**Picking one of the crystals of space group P2 to match a density**

The aim is to find, among 13 crystals of space group P2, one with a density of 7.871 g/cm³ (tolerance 0.100 g/cm³). Each candidate is calculated in turn with PBEsol in GPAW 26.7.0.

For guidance, the known mean atomic mass of every candidate is listed below.

| candidate | mean atomic mass (u) |
|---|---|
| Ti2Al5Pt | 53.2 |
| Zr2TiTaSi8 | 53.0 |
| La2TaNbO8 | 56.6 |
| AlCuW2O8 | 48.9 |
| Y2TaNbO8 | 48.3 |
| HfTaMoSi6 | 69.3 |
| Sc2TaNbO8 | 41.0 |
| HfTaNbSi6 | 69.0 |
| TaNbGe4 | 94.1 |
| Zr2TiMoSi8 | 45.9 |
| InCuW2O8 | 56.2 |
| MgZnMo2O8 | 34.1 |
| AlCuMo2S8 | 44.9 |

Among crystals of space group P2, a higher mean atomic mass has mostly gone with a higher density in earlier results, so the search uses that. The first run, for Ti2Al5Pt, gives 5.676 g/cm³. That is below target. Next is HfTaMoSi6, with a higher mean atomic mass of 69.3 u. Result: 7.961 g/cm³. That is close enough to 7.871 g/cm³ to be within the tolerance, so this crystal is the one sought.